The question was at which biaxial strain in the (001) plane the band gap of LaTa2AlS8 (Cm) reaches 1.137 eV, to within 0.004 eV. I've tried to answer it with r2SCAN calculations in the unnamed code. These calculations start from structures relaxed earlier with PBE. The set-up only allows runs at -3, -2, -1 and 0 %, so I can't check any intermediate values.

I started at -3 %, which gave 1.114 eV.

The first run used a setting at one end of the range, and its result was too low. That leaves only the settings on one side, so I tried -1 % next, which gave 1.162 eV.

A linear estimate from the last two points puts the target at roughly -2.0 %, so the next run was at -2 %, the closest available setting, giving 1.134 eV.

That falls within the tolerance, so no further runs were needed.